**Screening crystals that contain sodium for a chosen minimum direct gap**

The question is which of 10 crystals that contain sodium has a minimum direct gap of 1.54 eV, within 0.20 eV. The minimum direct gap is calculated with PBEsol in VASP, one candidate at a time.

Already known for each candidate is the mean atomic mass, listed as follows.

```
candidate   structure  mean atomic mass (u)
Rb2NaInF6       Fm-3m                    42
K2Na2I2O       I4/mmm                    56
Na5InS4        P2_1/m                    36
NaBiO2           P4mm                    66
NaYSO            Pmm2                    40
Na2MgF4        I4/mmm                    21
Na3ClO          Pm-3m                    24
NaAgCl2           R3m                    50
NaScTe2        I4/mcm                    81
Na2InH4IO4     P4/nmm                    30
```

Among crystals that contain sodium, a higher mean atomic mass has mostly come with a smaller minimum direct gap in earlier results, which guides the selection. The calculation for Rb2NaInF6, taken first, yields 5.42 eV. Since the result lies above the target, the next candidate should have a higher mean atomic mass. The choice is NaScTe2 (81 u), giving 0.78 eV. This result is too low, so a crystal with a lower mean atomic mass is taken next: NaBiO2, with a mean atomic mass of 66 u. It gives 1.30 eV. Drawn through the last two results, a straight line meets the target at a mean atomic mass of about 59 u. Nearest among those left is K2Na2I2O, at 56 u. It yields 1.41 eV. This is the crystal in question, and no further candidates need be examined.